The task is to find one of 12 point defects in crystals that contain aluminium whose defect formation energy is −0.81 eV, within 0.20 eV. The defect formation energy is obtained from calculations with PBEsol in GPAW, made for a single candidate at a time. The table below gives the maximum shift of a host atom of every candidate, taken from earlier calculations.

| candidate | crystal structure | defect | max. shift of a host atom (Å) |
|---|---|---|---|
| Al4As3P | Pmm2 | P-on-As antisite (site 1 of 2), cell of 32 atoms | 0.1 |
| AlGaAg2S4 | I-4 | Al-on-Ga antisite, cell of 32 atoms | 0.0 |
| Ga3AlAs4 | P3m1 | As vacancy (site 4 of 4), cell of 31 atoms | 0.4 |
| Al2TeSe | – | Se-on-Te antisite, sheet, cell of 36 atoms | 0.1 |
| AlGaF6 | P4/mmm | Al interstitial, cell of 33 atoms | 0.2 |
| AlGaInAs3 | Imm2 | As vacancy (next to 2 Al and 2 Ga), cell of 29 atoms | 0.6 |
| AlCuS2 | I-42d | S vacancy, cell of 31 atoms | 0.5 |
| Al3AsP2 | P3m1 | H interstitial, cell of 25 atoms | 0.7 |
| Ti2NbAl12Mo | Pmmm | Al vacancy (site 3 of 6), cell of 31 atoms | 0.2 |
| Al2GaAs3 | Imm2 | As vacancy (next to 2 Al and 2 Ga), cell of 29 atoms | 0.4 |
| Sr2Al2GaGe | Pmm2 | Al vacancy (next to 2 Ga and 1 Ge), cell of 23 atoms | 0.1 |
| Al4CoCu | P4/mmm | Co-on-Al antisite, cell of 24 atoms | 0.6 |

For point defects in crystals that contain aluminium, earlier results suggest a simple guide: a larger maximum shift of a host atom usually comes with a higher defect formation energy. The choice of candidates follows this rule.

The first candidate is the Al interstitial in AlGaF6, whose defect formation energy comes out as 3.70 eV. Being too high, this points towards a smaller maximum shift of a host atom. The candidate the Al-on-Ga antisite in AlGaAg2S4, with a maximum shift of a host atom of 0.0 Å, gives −0.97 eV. The value lies within the tolerance, so this is the crystal the search was meant to find.